This search looks for a crystal with a formation energy of -1.8576 eV/atom, within 0.1000 eV/atom, among 15 crystals of space group Immm. Each candidate is calculated separately with SevenNet-0 as implemented in SevenNet.

The mean nearest-neighbour distance of each candidate is known from earlier calculations and is listed below.

\begin{tabular}{lr}
\hline
candidate & mean nearest-neighbour distance (Å) \\
\hline
TiSi2SnO8 & 1.8409 \\
YSc2B2N5 & 1.8827 \\
YSc2Ga2N5 & 2.1950 \\
Zr2NbO6 & 2.1921 \\
Si2GeSnO8 & 1.8441 \\
Sc4InN5 & 2.2493 \\
ZrTi3O8 & 1.9784 \\
Rb2VAsP & 2.7509 \\
YSc2In2N5 & 2.2973 \\
Al3In2N5 & 2.1105 \\
SiGe3O8 & 1.8541 \\
HfTi4N5 & 2.1372 \\
Hf2NbN3 & 2.2170 \\
Ti3SiO8 & 1.8645 \\
YSc2Al2N5 & 2.1288 \\
\hline
\end{tabular}

Earlier results for crystals of space group Immm show that those with a larger mean nearest-neighbour distance mostly have a higher formation energy. This guides the choice of candidates.

1. Starting with Sc4InN5, the calculated formation energy is -1.5204 eV/atom.
2. With the value too high, the next choice is HfTi4N5, whose mean nearest-neighbour distance of 2.1372 Å is smaller. The calculation gives -1.7948 eV/atom.

The result agrees with the target of -1.8576 eV/atom within the tolerance, and this crystal is therefore the one that was sought.